Among 14 crystals of two elements, we seek one whose mean nearest-neighbour distance equals 2.17 Å within 0.05 Å, evaluating the candidates one after another with PET-OMat-S in UPET.

The candidates and their known mean atomic mass are listed below.

```
candidate            mean atomic mass (u)
LuHg (CsCl type)                      188
LaCd (CsCl type)                      126
FeS (I-4m2)                            44
InF3 (R-3c)                            43
Ni3Ru (R-3m)                           69
CdSb2 (Pna2_1)                        119
GeC (Pmma)                             42
FeN (NiAs type)                        35
SnO2 (P4_2/mnm)                        50
Hg2Bi (cubic Laves)                   203
ZrCd (P4/nmm)                         102
GdIr3 (R-3m)                          183
NiCu3 (Cu3Au type)                     62
NiCu3 (R-3m)                           62
```

Since earlier results for crystals of two elements show a higher mean atomic mass mostly accompanying a larger mean nearest-neighbour distance, the search among them relied on this tendency.

The search starts with ZrCd, for which the mean nearest-neighbour distance is 3.12 Å.

This is too high, so a crystal with a lower mean atomic mass comes next: FeN, whose mean atomic mass is 35 u. It gives 2.00 Å.

The straight line through the last two points reaches the target at a mean atomic mass near 45 u, and FeS, whose mean atomic mass of 44 u is closest among those left, yields 2.19 Å.

This crystal therefore meets the target of 2.17 Å, which completes the search after three runs.